# Which strain along [100] under uniaxial stress yields the wanted volume per atom in Si3GeO8 (P2/m)

Which strain along [100] under uniaxial stress gives Si3GeO8 (P2/m) a volume per atom of 8.257 Å³? A deviation of up to 0.007 Å³ is accepted. The volume per atom is calculated with PET-MAD-S 1.6 in UPET 0.3.1. Calculations can be done for 0, +1, +2 and +3 % and for no other setting.

At 0 %, the result is 8.166 Å³. So far the result is too low. We know that stretching a crystal usually gives it more volume. That points to +1 %, which gives 8.203 Å³. A straight line through the last two results points to +2.5 %. The nearest setting we can use is +2 %. It gives 8.238 Å³. A straight line through the last two runs reaches the target near +2.5 %. The nearest available setting is +3 %, which gives 8.274 Å³. The search ends without a match. The target, 8.257 Å³, lies between the results for +2 % and +3 %, and both miss the tolerance. Closest: +3 %, giving 8.274 Å³. Linear interpolation puts the target near +2.5 %.